Search among films that contain arsenic for a crystal with the wanted ionisation energy

The question is which of 10 films that contain arsenic has an ionisation energy of 5.52 eV, to within 0.04 eV. The ionisation energy is calculated for one candidate at a time with PBEsol in VASP. Values of mean nearest-neighbour distance already calculated for the candidates:

```
candidate           crystal structure    film  mean nearest-neighbour distance (Å)
Al4GaSb2As3(11-20)                R3m   6.2 Å                                2.513
GaAlAs2(110)                   Pmn2_1   7.2 Å                                2.500
Al3In2AsP4(11-20)                 R3m   8.0 Å                                2.388
Al3AsP2(010)                     Imm2   5.9 Å                                2.361
GaInAsP(010)                       Pm   6.1 Å                                2.420
In3Sb2As(100)                   I-4m2   9.0 Å                                2.725
GaInSbAs(11-20)                   R3m   4.3 Å                                2.525
Ga5As2P3(100)                      C2  13.1 Å                                2.403
AlInAsP(010)                       Pm   6.1 Å                                2.429
AlGa3As2P2(010)                    Cm   3.9 Å                                2.324
```

Among films that contain arsenic, a larger mean nearest-neighbour distance has mostly gone with a lower ionisation energy in earlier results. The search uses this as a guide.

First up is Al3AsP2(010), which gives 5.36 eV. Too low. Moving to a smaller mean nearest-neighbour distance, we try AlGa3As2P2(010) (2.324 Å), which gives 5.50 eV. That is the one. Two runs in all.